The aim is to find the biaxial strain in the (001) plane that gives MgGa2Se2S2 (C2) a minimum direct gap of 2.184 eV, to within 0.008 eV. We run calculations with PBEsol in VASP 6.6.1 to find it. The runs are limited to 0, +0.75, +1.5 and +2.25 %.

The first run is at 0 %. It gives 2.216 eV. The search started at one end of the range, and the result was too high. That leaves only the settings on one side. I chose +1.5 % for the next run. The result was 2.163 eV. Fitting a straight line to the last two runs, we expect the target at about +0.91 %. We run at +0.75 %, as close as we can get. The result is 2.202 eV. +0.75 % and +1.5 % are neighbouring settings. Their results enclose the target of 2.184 eV. Still, both miss the tolerance. The nearer result is for +0.75 %, at 2.202 eV. A straight line between them meets the target at about +1.10 %.